The task is to set the biaxial strain in the (0001) plane so that the density of MoSnS4 (P-6m2) is 5.230 g/cm³, give or take 0.020 g/cm³. We use LDA calculations in CP2K. Only the following settings are possible for the runs: -2, -1, 0, +1 and +2 %.

We begin with a run at 0 %. It gives 5.058 g/cm³. The result was too low, so the setting had to change. From physics, stretching a crystal usually lowers its density. This points to -1 %, which gave 5.138 g/cm³.

We draw a straight line through the last two results. It meets the target at about -2.2 %. So we run at -2 %, the closest available setting, and get 5.221 g/cm³. This is within the tolerance, and the search is finished.